### Which of the crystals that contain copper has the wanted mean nearest-neighbour distance

Which of 15 crystals that contain copper has a mean nearest-neighbour distance of 2.83 Å, within 0.03 Å? We calculated the mean nearest-neighbour distance one candidate at a time with PBEsol in GPAW.

We already had the mean atomic mass of each candidate, listed here.

```json
[
  {"candidate": "Cu3SbTe4 (I-42m)", "mean atomic mass (u)": 102.8},
  {"candidate": "InCuAgSn (P3m1)", "mean atomic mass (u)": 101.2},
  {"candidate": "Zr2CuPt (P4/mmm)", "mean atomic mass (u)": 110.3},
  {"candidate": "ZnCu2O4 (I4_1/a)", "mean atomic mass (u)": 36.6},
  {"candidate": "Ga4CuAu (Pmn2_1)", "mean atomic mass (u)": 89.9},
  {"candidate": "AlCu (P3m1)", "mean atomic mass (u)": 45.3},
  {"candidate": "Sc2Cu2SeS3 (C2)", "mean atomic mass (u)": 49.0},
  {"candidate": "LiYCu4 (F-43m)", "mean atomic mass (u)": 58.3},
  {"candidate": "Al8CoCu2Rh (P422)", "mean atomic mass (u)": 42.1},
  {"candidate": "InCuPd2 (P-6m2)", "mean atomic mass (u)": 97.8},
  {"candidate": "Al8CuPtIr2 (C222)", "mean atomic mass (u)": 71.6},
  {"candidate": "SrCu2O2 (I4_1/amd)", "mean atomic mass (u)": 49.3},
  {"candidate": "ZrZnCu2Se3S (P1)", "mean atomic mass (u)": 69.1},
  {"candidate": "NiCu3 (I4/mmm)", "mean atomic mass (u)": 62.3},
  {"candidate": "Ta2CuAgO6 (R32)", "mean atomic mass (u)": 62.9}
]
```

In earlier results for crystals that contain copper, the mean nearest-neighbour distance was mostly larger where the mean atomic mass was higher. The search uses this as a guide. We started with AlCu, which gives 2.55 Å. Since the result is too low, we chose ZrZnCu2Se3S, whose mean atomic mass is higher at 69.1 u, and obtained 2.34 Å. Against the rule of thumb, ZrZnCu2Se3S took the value further from the target, which shows that the mean atomic mass alone does not decide the outcome. The search went on. Since the result is too low, we chose Zr2CuPt, whose mean atomic mass is higher at 110.3 u, and obtained 2.82 Å. The result falls within the tolerance, so this is the crystal the search was looking for.